Candidates from films that contain selenium for a required ionisation energy

Search over 14 films that contain selenium for an ionisation energy of 5.09 eV, to within 0.06 eV. Calculations: PBE in VASP 6.6.1, one crystal at a time.

From previous calculations, the mean nearest-neighbour distance of each candidate is as follows.

| candidate | crystal structure | film | mean nearest-neighbour distance (Å) |
|---|---|---|---|
| MgCd2SeS2(11-20) | P3m1 | 4.2 Å | 2.46 |
| Pb3Te2Se(10-10) | P-3m1 | 15.8 Å | 3.05 |
| PbSe(110) | rock salt | 8.7 Å | 2.88 |
| CdSe2(001) | Pa-3 | 10.1 Å | 2.53 |
| Te5Se(100) | C2 | 17.5 Å | 2.76 |
| La2Se2S(11-20) | P-6m2 | 7.0 Å | 2.81 |
| AgSbTeSe(11-20) | P3m1 | 4.2 Å | 2.64 |
| InAgSe2(110) | I-42d | 8.8 Å | 2.59 |
| Zr3Ti3Se4O8(001) | – | 8 Å, Se at the surface | 2.07 |
| Pb2SeS(11-20) | P3m1 | 7.6 Å | 2.77 |
| MgZnSe2(10-10) | P6_3mc | 10.8 Å | 2.46 |
| ZnCdSeS(11-20) | R3m | 4.1 Å | 2.37 |
| Mg2SeS(11-20) | P3m1 | 10.3 Å | 2.46 |
| Mg5Te3Se2(100) | C2/m | 18.3 Å | 2.75 |

Within films that contain selenium, earlier results suggest that a larger mean nearest-neighbour distance mostly means a lower ionisation energy. Candidates picked with that in mind.

Started with MgZnSe2(10-10). Its ionisation energy comes out at 5.78 eV. Since the last result is too high, tried AgSbTeSe(11-20) (a larger mean nearest-neighbour distance, 2.64 Å) and got 5.08 eV. Match found: this is the crystal that was looked for. Search closed.